## The share of Te replaced by O at which ZnTe (zinc blende) reaches a target bulk modulus

We ask at which share of Te replaced by O the bulk modulus of ZnTe (zinc blende) reaches 143.19 GPa, within 5.00 GPa. We answer this with PBEsol calculations in VASP. Calculations are available only at 0, 25, 75 and 100 %.

The first run, at 25 %, gives 62.80 GPa.

The result lies below the target. A second run at 100 % is needed to find the direction. It yields 144.55 GPa.

It matches 143.19 GPa within the tolerance. The search ends after two runs.

By interpolation, the setting for exactly 143.19 GPa is about 98.8 %.